**Tuning the number of layers to reach a chosen minimum direct gap for GaInSeS (R3m)**

The exercise asked at which number of layers the minimum direct gap of GaInSeS (R3m) reached 0.4 eV, within 0.1 eV. Calculations with PBE+D3(BJ) in GPAW 26.7.0 were used to answer it. Runs could be carried out only at 1, 2, 3 and 4 layers, so the search was restricted to these settings.

We began at 2 layers and obtained 1.3 eV. As the first value was too high and its trend unknown, a second run was made at 1 layer, which gave 2.0 eV. The direction had been wrong. A run at 4 layers, on the other side, gave 0.5 eV. This fell within the tolerance, so the search was complete after three runs.